We have 10 crystals that contain fluorine. We want one with a volume per atom of 22.7 Å³, give or take 0.6 Å³. Each candidate is calculated separately with PET-MAD-S 1.6 in UPET 0.3.1. The table below lists the mean atomic mass of every candidate. These values are already known.

```
candidate           structure  mean atomic mass (u)
K2ClF                    Pma2                  33.2
LaSc2F9                  Cmmm                  33.3
Cd3Br2Cl2F2              Fmmm                  67.3
Li2SnF6                  P321                  27.4
CsTiTlF6                 P3m1                  55.5
Cs2LiGaHF5                 Cm                  43.8
Sn2IF3                   Cmcm                  70.2
KMgF3        cubic perovskite                  24.1
Cs2Pb2I3F3               Pmm2                 111.8
Ca3PbF8                  Cmmm                  40.0
```

Earlier work on crystals that contain fluorine gives us a hint. If the mean atomic mass is higher, the volume per atom is mostly larger as well. We follow this hint when choosing. The search starts at CsTiTlF6. There the volume per atom is 17.2 Å³. The result is below what we want. We turn to Sn2IF3, which has a higher mean atomic mass of 70.2 u. Its calculation gives 22.9 Å³. So this crystal matches the target of 22.7 Å³. We can stop the search now.